# A target Debye temperature among crystals that contain bismuth

Among 12 crystals that contain bismuth, the aim is to find a crystal with a Debye temperature of 143.50 K, within 8.00 K. Each candidate is calculated in turn, using PBEsol in the unnamed plane-wave code. Already known for every candidate, the mean atomic mass is given in the following table.

```
candidate,structure,mean atomic mass (u)
GaInBiAs,R3m,117
V4Fe4BiSb3,P-43m,83
V4Fe4Bi3Sb,P-43m,98
BaAgBi,P6_3/mmc,151
Ba2TaBiO6,C2/m,76
K2TaBiO6,P4/mmm,56
SrBiClO2,Cmcm,73
MgGeBi2,I-42d,129
YNiBi,half-Heusler,119
Bi2Se3,P-3m1,131
Y3BiSe2O4,Amm2,70
Y3ScPt4Bi4,P-43m,161
```

Among crystals that contain bismuth, earlier results show that those with a higher mean atomic mass mostly have a lower Debye temperature. This guides the choice of the next candidate.

Starting the search, Ba2TaBiO6 is calculated first and gives 316.38 K. This is too high, so the next candidate should have a higher mean atomic mass. The choice is Bi2Se3, whose mean atomic mass is 131 u, and it gives 140.40 K. With this value the crystal meets the requirement, and no further candidates need to be calculated.